## Which of the crystals of space group P2_1/m has the band gap we want

We search 12 crystals of space group P2_1/m for a band gap of 5.244 eV, within 0.200 eV, calculating one candidate at a time with TPSS in VASP. We don't relax the structures in these runs. That step uses PBEsol, a different method, and happens first. Here is the mean atomic mass for all the candidates, known before we begin:

| candidate | mean atomic mass (u) |
|---|---|
| SrSO3 | 33.54 |
| CsClO3 | 43.27 |
| TiPdSi2 | 52.61 |
| KIO3 | 42.80 |
| KBrO3 | 33.40 |
| Si2GeN4 | 26.40 |
| KClO3 | 24.51 |
| LiClO3 | 18.08 |
| ZrHfCN | 73.93 |
| NaClO3 | 21.29 |
| BaSO3 | 43.48 |
| In2BiSb | 140.09 |

We lean on a trend from earlier results. In crystals of space group P2_1/m, the ones with a higher mean atomic mass mostly show a smaller band gap, and that tells us where to look.

1. The first candidate is In2BiSb, which gives 0.000 eV.
2. That lands too low. We choose TiPdSi2, which has a lower mean atomic mass of 52.61 u, and get 0.000 eV.
3. Since we're below the target, we try LiClO3, with its lower mean atomic mass of 18.08 u. It gives 5.310 eV.

So this is the crystal we are looking for, and we stop after three runs.